**Choosing the pressure that gives Si3Ge2Sn3 (R3m) its target density**

The density of Si3Ge2Sn3 (R3m) is to be brought to 4.728 g/cm³, within 0.007 g/cm³, by choosing the pressure. Each run is a MACE-MPA-0 calculation in MACE. The runs are restricted to 0, 0.5, 1, 1.5 and 2 GPa, and no other settings are available.

Run 1 at 0 GPa: 4.622 g/cm³.

So far the result is too low, and pressure raises the density. This points to 0.5 GPa, where we obtain 4.657 g/cm³.

Linearly, the target would lie at about 1.51 GPa. The closest setting available is 1.5 GPa. It gives 4.723 g/cm³.

The result agrees with the target of 4.728 g/cm³ within the tolerance, so no further runs are needed.